## Selecting from crystals of two elements by mean nearest-neighbour distance

In this example we search 9 crystals of two elements for a mean nearest-neighbour distance of 2.462 Å, allowing 0.030 Å, and we calculate the mean nearest-neighbour distance of one candidate at a time with PBEsol in Quantum ESPRESSO. We already know the mean atomic mass of all the candidates, and it is given in the following table.

```
candidate         mean atomic mass (u)
Fe2Pt (P-3m1)                      102
Nb3Zn (Pmm2)                        86
LaGe2 (P6/mmm)                      95
FeNi3 (R-3m)                        58
MnNi (Amm2)                         57
CaAg (Cmcm)                         74
TiF2 (fluorite)                     29
HfSn (P2_13)                       149
BiH3 (ReO3 type)                    53
```

For crystals of two elements, earlier results suggest that the mean atomic mass and the mean nearest-neighbour distance tend to rise together: a higher mean atomic mass mostly comes with a larger mean nearest-neighbour distance. This helps us choose among the candidates. The search opens with CaAg, whose calculated mean nearest-neighbour distance is 2.983 Å. Since the result is too high, TiF2 comes next. Its mean atomic mass of 29 u is lower. The calculation gives 2.206 Å. A straight line through the last two results puts the target at a mean atomic mass of about 44 u. Of the crystals left, BiH3 comes nearest, with 53 u, and it gives 2.079 Å. The result for BiH3 moved away from the target, against the rule of thumb, so the mean atomic mass is evidently not all that counts. We nevertheless continue the search. Since the value is too low, the search turns to a higher mean atomic mass, choosing FeNi3 (58 u). It gives 2.460 Å. That falls within the tolerance, so the search ends here with this crystal after four runs.